The search is for one of 10 sheets that contain germanium with an effective hole mass of 1.180 mₑ, give or take 0.050 mₑ. Each candidate is calculated in turn with rVV10 in the unnamed code. The table below collects the band gap of each candidate, taken from earlier calculations.

| candidate | form | band gap (eV) |
|---|---|---|
| TiGeTe6 | 2 layers | 0.31 |
| Ge3As2P | single layer | 1.40 |
| GeSnSeS | single layer | 1.30 |
| GeBiTe3 | single layer | 0.90 |
| InGeTe3 | 2 layers | 0.47 |
| MgGeSn2O4 | 2 layers | 1.46 |
| GeS | single layer | 1.75 |
| Ge2SeS | 3 layers | 1.10 |
| GeSe | single layer | 1.23 |
| GeSnF4 | single layer | 3.91 |

Past results for sheets that contain germanium point the way, since a larger band gap in these crystals has mostly come with a larger effective hole mass. The search begins with GeBiTe3, giving 0.761 mₑ. Since the value falls short, we look for a larger band gap and choose MgGeSn2O4, with 1.46 eV. Its result is 1.558 mₑ. The last two results, joined by a straight line, reach the target at a band gap of about 1.19 eV. Among the remaining crystals, GeSe is nearest with 1.23 eV, giving 0.267 mₑ. On a straight line through the last two results, the target falls at a band gap of about 1.39 eV. So we try Ge3As2P, the closest one left at 1.40 eV, and get 1.204 mₑ. With this result, the search is over: this is the crystal we wanted, found after four runs.